Question: at which biaxial strain in its plane does the minimum direct gap of ScSbTeSe2 (single layer) reach 1.713 eV, within 0.004 eV? Answered with HSEsol calculations in VASP. All geometries come from a prior relaxation with PBE. The available settings are 0, +0.5, +1 and +2 %, and no runs can be made at other values.

Run 1 at +1 % yields 1.701 eV. Below target. To find the direction, a second run at 0 %: 1.742 eV. From a linear estimate, the target lies at about +0.71 %. Running the nearest setting, +0.5 %: 1.722 eV. The target of 1.713 eV falls between the results of two adjacent settings, +0.5 % and +1 %. Both miss the tolerance, so the search stops without a match. The best available is +0.5 % at 1.722 eV. A linear estimate places the target at about +0.71 %.